Exercise: at which thickness of a film with (11-20) faces does the electron affinity of AlBN2 (P3m1) reach 2.67 eV, within 0.03 eV? We answer this with calculations using HSE06@PBE in GPAW. Before these calculations, the structures had been relaxed with PBE. The allowed settings are 4.3, 5.7, 7.2 and 8.6 Å. We cannot run a calculation at any other setting.

First, a run at 5.7 Å. This gives 2.41 eV. This is too low. One run does not show which way to go. So a second run is made at 4.3 Å. It gives 2.65 eV. That is within the tolerance, and no further run is needed.